### Biaxial strain in the (0001) plane required for a target strain normal to the plane in CaZn2P2 (P-3m1)

The question considered is which biaxial strain in the (0001) plane brings the strain normal to the plane of CaZn2P2 (P-3m1) to -0.85 %, with a tolerance of 0.10 %. It is answered by PBEsol calculations in VASP. The search is restricted to the computed settings, namely -2, -1, +1 and +2 %.

The search begins at -1 %, where the result is 0.56 %. As a crystal that is stretched in a plane usually gets thinner across it, and the value obtained so far was too high, the search continued with +1 %. The result was -0.56 %. The previous step approached the target without reaching it. A run further on, at +2 %, yields -1.13 %. Between the adjacent settings +1 % and +2 % the result passes -0.85 %, but neither setting gives a value within the tolerance. The best available is +2 %, which gives -1.13 %. Interpolating linearly between the two suggests that the target would be reached near +1.5 %.

The following table gives all runs described above, in the order in which they were made.

```
strain (%),normal strain (%)
-1,0.56
1,-0.56
2,-1.13
```